Search among crystals of space group C2/m for a given minimum direct gap

Task: find which of 13 crystals of space group C2/m has a minimum direct gap of 1.33 eV, within 0.10 eV. The minimum direct gap is calculated for one candidate at a time with LDA in VASP 6.6.1. Structure relaxation was done separately, with r2SCAN. The mean atomic mass of each candidate is already known:

| candidate | mean atomic mass (u) |
|---|---|
| La4Y2O9 | 58 |
| YNbO4 | 41 |
| GaInAg2O4 | 58 |
| ScGaN2 | 36 |
| Cd2Pb3Se5 | 124 |
| Si3GeO8 | 24 |
| MgV2O6 | 25 |
| YCN | 38 |
| ScInN2 | 47 |
| YGa4N5 | 44 |
| Sr2Sb2S3O2 | 61 |
| TiO2 | 27 |
| ScAlN2 | 25 |

In earlier results on crystals of space group C2/m, mean atomic masses and minimum direct gaps mostly move in opposite directions, a higher mean atomic mass going with a smaller minimum direct gap. The search relies on this.

1. The first candidate is GaInAg2O4, with a minimum direct gap of 0.84 eV.
2. To raise the result, ScInN2 is tried, with a lower mean atomic mass of 47 u. It gives 1.35 eV.

This is the crystal being looked for. The search ends after two runs.